Choice of biaxial strain in the (10-10) plane for a target density in K2CaC2O6 (R-3m)

For K2CaC2O6 (R-3m) I look for the biaxial strain in the (10-10) plane that brings the density to 2.787 g/cm³ within 0.006 g/cm³. The runs are LDA calculations done in CP2K. I can only run calculations at the following settings: -3, -2, -1 and 0 %.

A first calculation at −2 % yields 2.863 g/cm³. Because stretching a crystal usually lowers its density, a value that is too high tells me which side to search. I choose −1 % and obtain 2.825 g/cm³. The linear estimate through the last two points is 0.0 %. Taking the nearest available setting, 0 %, I obtain 2.786 g/cm³. This result lies close enough to 2.787 g/cm³, and the search ends after three runs.